Which of the crystals that contain indium has the elastic constant C33 we want

Which of these 13 crystals that contain indium has an elastic constant C33 of 257.80 GPa, within 7.00 GPa? We find out by calculating elastic constant C33 for one candidate after another with PET-OMat-S in UPET 0.3.1.

Let's start from what we have: the volume per atom of every candidate, known from earlier calculations.

| candidate | structure | volume per atom (Å³) |
|---|---|---|
| AlGa4InAs6 | P3m1 | 24.7 |
| InAuSb2 | R3m | 32.9 |
| LiInSe2 | I-42d | 27.1 |
| AlInSbN | R3m | 22.2 |
| In6SbAs4P | P3m1 | 30.2 |
| MgAlInO4 | R3m | 11.5 |
| In7As6P | R3 | 29.2 |
| AlIn3SbAs3 | R3m | 29.7 |
| Ga3InSb4 | P3m1 | 31.7 |
| CrInO3 | R3c | 11.5 |
| In3CuAu2Sn6 | P-3m1 | 27.2 |
| GaIn2AsN2 | P3m1 | 18.3 |
| Ga2InSbN2 | I-4m2 | 18.4 |

In crystals that contain indium, the trend from earlier results is that the elastic constant C33 is mostly lower where the volume per atom is larger. We'll let that guide the choice.

1. We begin with AlGa4InAs6 and get an elastic constant C33 of 124.61 GPa.
2. Since the result is below the target, we pick MgAlInO4 with its smaller volume per atom of 11.5 Å³. That gives 256.77 GPa.

So this is the crystal we were looking for.